### Maximum zone-centre phonon frequency without LO shift among crystals of space group P-4m2

Which of 11 crystals of space group P-4m2 has a maximum zone-centre phonon frequency without LO shift of 275 cm⁻¹, within a tolerance of 9 cm⁻¹? To answer this, the maximum zone-centre phonon frequency without LO shift is computed for each candidate in turn with PBE+D3(BJ) in GPAW. Earlier calculations provide the mean nearest-neighbour distance of each candidate, as listed in the following table.

```json
[
  {"candidate": "MgHgI4", "mean nearest-neighbour distance (Å)": 2.7922},
  {"candidate": "Zn2SeS", "mean nearest-neighbour distance (Å)": 2.3661},
  {"candidate": "GaAlP2", "mean nearest-neighbour distance (Å)": 2.3650},
  {"candidate": "Al2SbP", "mean nearest-neighbour distance (Å)": 2.4643},
  {"candidate": "InCuSe2", "mean nearest-neighbour distance (Å)": 2.4656},
  {"candidate": "LiAlI4", "mean nearest-neighbour distance (Å)": 2.6921},
  {"candidate": "GaAlSb2", "mean nearest-neighbour distance (Å)": 2.6564},
  {"candidate": "CdHgI2Br2", "mean nearest-neighbour distance (Å)": 2.7416},
  {"candidate": "GaAlAs2", "mean nearest-neighbour distance (Å)": 2.4588},
  {"candidate": "Ga2SbP", "mean nearest-neighbour distance (Å)": 2.4742},
  {"candidate": "InBN2", "mean nearest-neighbour distance (Å)": 1.7787}
]
```

Prior results for crystals of space group P-4m2 suggest that the maximum zone-centre phonon frequency without LO shift is mostly lower where the mean nearest-neighbour distance is larger, and the search makes use of this relation.

1. Starting with GaAlSb2, the calculated maximum zone-centre phonon frequency without LO shift amounts to 329 cm⁻¹.
2. Because this value is above the target, the next calculation concerns CdHgI2Br2, whose mean nearest-neighbour distance is larger, at 2.7416 Å. It returns 169 cm⁻¹.
3. A linear estimate based on the last two calculations gives a mean nearest-neighbour distance of approximately 2.6852 Å. The search continues with LiAlI4, whose mean nearest-neighbour distance of 2.6921 Å is the nearest available, and obtains 323 cm⁻¹.

Taken together with the guiding rule, the results place the mean nearest-neighbour distance of the desired crystal between 2.6921 Å and 2.7416 Å, in keeping with the target of 275 cm⁻¹. No candidate yet to be examined has a mean nearest-neighbour distance in this range, and the search therefore concluded without a result. Of the crystals computed, LiAlI4 came closest, with 323 cm⁻¹.